### Adjusting strain along [11-20] under uniaxial stress to reach a target mean nearest-neighbour distance for LiNbO3 (R3c)

At which strain along [11-20] under uniaxial stress does the mean nearest-neighbour distance of LiNbO3 (R3c) reach 1.9064 Å, within 0.0004 Å? I answer this with PET-MAD-S 1.6+D3(BJ) calculations in UPET 0.3.1. Runs are possible at -2, -1, 0, +1 and +2 %, and at no settings outside this list.

The run at 0 % comes first and gives 1.9052 Å. At this point the result was too low. It is known that stretching a crystal usually moves its atoms apart, so the next run used +2 % and gave 1.9066 Å. The search is complete after two runs, as the result falls within the tolerance. If I interpolate between the runs, exactly 1.9064 Å corresponds to roughly +1.71 %.